For 11 crystals of space group P3m1 that contain sulfur I look for a band gap of 0.56 eV, allowing 0.08 eV. The band gap is calculated in CP2K 2026.2 with PBE, one candidate after another. The structures used here had been relaxed beforehand with PBEsol, not with the method of the calculations themselves.

The table below gives the known mean atomic mass of all candidates.

| candidate | mean atomic mass (u) |
|---|---|
| NaYSO | 40 |
| Zn2Hg2SeS3 | 88 |
| Zn5PbS6 | 61 |
| LiAlS2 | 25 |
| Zn2CdS3 | 57 |
| Zn2Sn2SeS3 | 68 |
| AlAgS2 | 50 |
| Zn4Hg4Te5S3 | 112 |
| MgCdSeS | 62 |
| Hg8Se3S5 | 125 |
| MgCd4Hg3Se4S4 | 95 |

The choice is guided by a trend seen earlier for crystals of space group P3m1 that contain sulfur. Where the mean atomic mass is higher, the band gap is mostly smaller.

Beginning with AlAgS2, I get 1.90 eV. To bring the value down I take Zn2Hg2SeS3, whose mean atomic mass of 88 u is higher. It yields 0.00 eV. From the last two results, a straight line points to a mean atomic mass of about 77 u. I take Zn2Sn2SeS3, whose mean atomic mass of 68 u is the closest remaining, and get 0.58 eV. The result 0.58 eV for Zn2Sn2SeS3 lies close enough to 0.56 eV, and I stop here, having made three runs.